I wanted to know at which biaxial strain in the (001) plane the strain normal to the plane of TiPt3 (Cu3Au type) reaches -1.469 %, within 0.300 %. I answered this with calculations using MEAM in LAMMPS 22 Jul 2025. Only the settings -2.4, -1.2, +1.2 and +2.4 % are open to calculation here.

My first run was at +2.4 %, and the result is -3.208 %. So far the value is too low. Since a crystal that is stretched in a plane usually gets thinner across it, I moved to +1.2 %, which gives -1.574 %. That result lies close enough to the target of -1.469 %, and the search stops after two runs.